This part records a search among 9 crystals of the CsCl type that contain gold for a lattice parameter a of 3.6360 Å, within 0.0400 Å. Each candidate was calculated on its own with CHGNet 0.3.0 in the chgnet package. Here are the candidates with their mean atomic mass, which I had before the search.

| candidate | mean atomic mass (u) |
|---|---|
| YAu | 142.9 |
| LiAu | 102.0 |
| RbAu | 141.2 |
| ZnAu | 131.2 |
| MnAu | 126.0 |
| TiAu | 122.4 |
| LuAu | 186.0 |
| CsAu | 164.9 |
| MgAu | 110.6 |

The choice of candidates follows earlier results for crystals of the CsCl type that contain gold: there, those whose mean atomic mass is higher mostly have a lattice parameter a that is larger as well.

1. The first candidate was MgAu. Its lattice parameter a came out as 3.3098 Å.
2. Since the result was too low, the next candidate needed a higher mean atomic mass. I chose ZnAu, with 131.2 u, and got 3.1943 Å.
3. Against the rule of thumb, ZnAu took the value further from the target. The mean atomic mass evidently does not decide everything, but I continued the search. Since the result was too low, the next candidate needed a higher mean atomic mass. I chose YAu, with 142.9 u, and got 3.6123 Å.

The value is close enough to 3.6360 Å, so this crystal is the one I wanted, found after three runs.